This search addresses the share of Te replaced by Se at which GeBiSbTe4 (single layer) attains a lattice parameter a of 4.3729 Å (tolerance 0.0100 Å), using VASP at the LAK level. Calculations were restricted to 0, 25, 50, 75 and 100 %.

An initial run at 25 % yields 4.3441 Å. Since the value is too low and its dependence on the setting is not yet known, a run at 50 % is added, giving 4.2854 Å.

The last step went in the wrong direction, so 0 %, on the other side, is tried next, giving 4.4105 Å. No setting meets the tolerance. The neighbouring settings 0 % and 25 % give results either side of the target of 4.3729 Å, but neither lies close enough. The nearer is 25 %, with 4.3441 Å, and a straight line between the two results reaches 4.3729 Å at about 14 %.